Among 12 sheets that contain zirconium, we look for an ionisation energy of 6.569 eV within 0.040 eV, calculating one candidate after another with LDA in VASP. For each candidate, the mean nearest-neighbour distance is known from earlier calculations and is shown below.

| candidate | form | mean nearest-neighbour distance (Å) |
|---|---|---|
| ZrBrN | single layer | 2.323 |
| ZrSnO4 | single layer | 2.085 |
| Zr2HfSe6 | single layer | 2.641 |
| ZrHfSeS3 | single layer | 2.534 |
| ZrS2 | parallel, S over a deeper S | 2.535 |
| ZrSe2 | 4 layers | 2.660 |
| Zr2Se3S | single layer | 2.580 |
| ZrSnS4 | single layer | 2.535 |
| ZrHfPtS6 | single layer | 2.431 |
| ZrSeS | 4 layers | 2.576 |
| ZrHfBr2N2 | single layer | 2.352 |
| Zr2PtSnS8 | single layer | 2.444 |

Among sheets that contain zirconium, a larger mean nearest-neighbour distance has mostly gone with a lower ionisation energy in earlier results, and the search uses this as a guide.

The calculation for ZrHfBr2N2, the first candidate, yields an ionisation energy of 6.461 eV. Since the value is below the target, we turn to ZrBrN, with a smaller mean nearest-neighbour distance of 2.323 Å. It returns 6.566 eV. This crystal falls within the tolerance and is therefore the match. The search took two runs.